Calculations with rigid-ion Morse in LAMMPS 22 Jul 2025 were used to locate the biaxial strain in the (0001) plane at which the strain normal to the plane of TiNiO3 (R-3) came to 0.768 %, within 0.100 %. Only the settings -2.4, -1.2, +1.2 and +2.4 % were available for the calculations.

A first calculation was performed at −2.4 % and yielded 1.518 %. The next step followed from the fact that a crystal that is stretched in a plane usually gets thinner across it. Given that the value so far was too high, −1.2 % was evaluated and produced 0.741 %.

The target of 0.768 % was thus met within the tolerance, and no further runs were made. From interpolation between the runs, the exact target of 0.768 % was estimated at about −1.24 %.